## Tuning the in-plane stress of Nb (bcc) through the biaxial strain in the (001) plane

At which biaxial strain in the (001) plane does the in-plane stress of Nb (bcc) come to -1.9 GPa, within 0.4 GPa? Calculations with LDA in SIESTA 5.4.2 answer this. No values are stored for settings other than -1.5, -0.75, +0.75 and +1.5 %.

A first calculation at -1.5 % yields -3.9 GPa. So far the result is too low, and more stretching needs more tensile stress. This points to +0.75 % as the next setting. It gives 1.8 GPa. Following a straight line through the last two points, the target should be reached near -0.71 %. At -0.75 %, the closest available setting, the result is -1.8 GPa. Since this lies within the tolerance of the target, no further runs are needed.